### Finding the pressure that gives Ag (fcc) a set volume per atom

LAMMPS calculations with EAM guide the search. The target is a volume per atom of 16.220 Å³ for Ag (fcc), within 0.080 Å³. We vary the pressure. We restrict the search to the settings we can compute, which are 0, 3, 6, 9 and 12 GPa.

Run one uses 0 GPa and yields 17.105 Å³. Here pressure lowers the volume per atom. Our result is too high, so 6 GPa is the sensible next step. It yields 16.253 Å³. We are within the tolerance now, and the search stops after two runs.